Finding a crystal with a given volume per atom among crystals of space group I4/mmm

Question: which of 12 crystals of space group I4/mmm has a volume per atom of 27.15 Å³, within 0.70 Å³? The volume per atom is calculated for one candidate at a time with rVV10 in the unnamed plane-wave code. Known in advance for all candidates: the mean atomic mass.

```json
[
  {"candidate": "Ti2Se2C", "mean atomic mass (u)": 53.14},
  {"candidate": "Ti2CS2", "mean atomic mass (u)": 34.37},
  {"candidate": "PbSe", "mean atomic mass (u)": 143.09},
  {"candidate": "ZnPb2F6", "mean atomic mass (u)": 65.97},
  {"candidate": "Ti2CO2", "mean atomic mass (u)": 27.95},
  {"candidate": "Tl4BiSb3", "mean atomic mass (u)": 173.97},
  {"candidate": "CoPd5I2", "mean atomic mass (u)": 105.60},
  {"candidate": "Au5HBr4", "mean atomic mass (u)": 130.55},
  {"candidate": "Ti2Te2C", "mean atomic mass (u)": 72.59},
  {"candidate": "Hf3Te2", "mean atomic mass (u)": 158.13},
  {"candidate": "Au5HI4", "mean atomic mass (u)": 149.35},
  {"candidate": "Sn", "mean atomic mass (u)": 118.71}
]
```

For crystals of space group I4/mmm, mean atomic mass and volume per atom have mostly risen together in earlier results: a higher mean atomic mass, a larger volume per atom. Candidates are picked accordingly.

1. For PbSe, calculated first, the result is 30.41 Å³.
2. The result is too high. The next candidate is Au5HBr4, with a lower mean atomic mass of 130.55 u. It gives 27.46 Å³.

This crystal is the one sought. Search complete.